This entry searches 13 crystals of space group P-6m2 for a maximum atomic spin moment of 0.861 μB within 0.100 μB, calculating one candidate at a time by LDA in FLEUR. Before these calculations I relaxed the crystal structures with a different method, PBEsol. The following table collects the densities of states near the Fermi level of the candidates, taken from earlier calculations.

| candidate | DOS within 0.2 eV of the Fermi level (states/eV per atom) |
|---|---|
| Co3Au3Sn2 | 1.154 |
| Mn2CoNiGe2 | 0.845 |
| TiTa2CN2 | 0.680 |
| Mn2CoRhGe2 | 0.752 |
| CoCu6Pt | 0.848 |
| Co3Rh | 1.350 |
| CoRu5 | 0.943 |
| Mn2CoRuGe2 | 0.742 |
| Mn2CoIrGe2 | 0.755 |
| Mn2ZnCoGe2 | 0.653 |
| Fe5Ni | 1.418 |
| Fe2TeSe | 0.996 |
| LaNi4Cu | 1.022 |

In earlier results for crystals of space group P-6m2, crystals with a higher density of states near the Fermi level mostly had a smaller maximum atomic spin moment. I rely on this when picking the next candidate. CoCu6Pt comes first and gives 1.334 μB. To bring the value down I take CoRu5, whose density of states near the Fermi level of 0.943 states/eV per atom is higher. It yields 0.921 μB. This crystal meets the target of 0.861 μB, so the search ends here.